The question was which biaxial strain in the (001) plane gave Ni3PtSi4 (Pm) a volume per atom of 12.956 Å³, within 0.010 Å³. It was answered with calculations using PBE in CP2K 2026.2. The workflow allowed runs at -0.5, 0, +0.5 and +1 % and at no other settings.

A first calculation was made at +0.5 %. The result was 13.090 Å³. At this point the result was too high. It is known that stretching a crystal usually gives it more volume. The search therefore moved to 0 %, which gave 13.027 Å³. A linear estimate from the last two runs put the target at about −0.56 %, so the next run was made at the nearest available setting, −0.5 %. It gave 12.963 Å³. This met the tolerance, and no further runs were needed. In total, three runs were made.